## Which of the crystals of two elements has the mean nearest-neighbour distance I am after

I want to find which of 12 crystals of two elements has a mean nearest-neighbour distance of 3.600 Å, within 0.020 Å. I calculate the mean nearest-neighbour distance for one candidate at a time with PBEsol in the unnamed code.

Candidates with their mean atomic mass, known in advance:

```
candidate    structure  mean atomic mass (u)
CoCu3             Cmcm                    62
CsBi2      cubic Laves                   184
FeCo            P2_1/m                    57
Al4Ag             I4/m                    43
Nb3In           P4/mmm                    98
Ta2Br             C2/m                   147
CaF2             P-62m                    26
Ti3Ru2          I4/mmm                    69
Nb3Cu             Cmmm                    86
Al2Cu           P2_1/m                    39
NiSn              Pnma                    89
InSb          wurtzite                   118
```

Previous results for crystals of two elements link a higher mean atomic mass with a larger mean nearest-neighbour distance in most cases, and I choose the next candidate with that in mind.

The first candidate is Ti3Ru2, and its mean nearest-neighbour distance comes out as 2.625 Å.

To bring the value up I chose CsBi2, whose mean atomic mass of 184 u is higher. Its result is 3.603 Å.

Good enough: this crystal meets the target, and it took two runs.